Target lattice parameter c for Co5Pd (P4/mmm): search over share of Co replaced by Cu

The aim is to find the share of Co replaced by Cu at which the lattice parameter c of Co5Pd (P4/mmm) reaches 10.625 Å, within 0.030 Å. This is determined by calculations with MACE-MPA-0 in MACE. Runs can be performed at 0, 5, 10 and 20 %, and at no other setting.

Run 1 is made at 5 % and gives 10.562 Å. Being too low, and with the direction not yet known from one run, the result calls for a second run at 20 %. This gives 10.698 Å. From a straight line through the two latest runs, the target lies at about 11.9 %. The nearest setting available is 10 %. It gives 10.572 Å. Neither 10 % nor 20 % gives a result within the tolerance of the target value, although the target of 10.625 Å lies between their results and no setting lies between them. The best available result is 10.572 Å, at 10 %. By linear interpolation, the target would be reached near 14.2 %.